### The thickness of a hydrogen-capped film with (100) faces at which SiGe (Pmma) reaches a given ionisation energy

At what thickness of a hydrogen-capped film with (100) faces does the ionisation energy of SiGe (Pmma) come to 5.09 eV, within 0.03 eV? This is answered by calculations with vdW-DF-cx, carried out in SIESTA. The calculations use structures that had first been relaxed with PBE. Within this data set, results can only be looked up at 4, 5.9, 7.9 and 9.9 Å.

Starting at 7.9 Å, the calculation gives 4.65 eV. This is too low. With one run it is not yet clear which way to go, so a second run is made at 9.9 Å. It gives 4.58 eV. Since the result moved away from the target, a run is made at 5.9 Å instead. It gives 4.79 eV. Moving further in the same direction, the run at 4 Å gives 5.08 eV. Since this falls within the tolerance, the search is complete.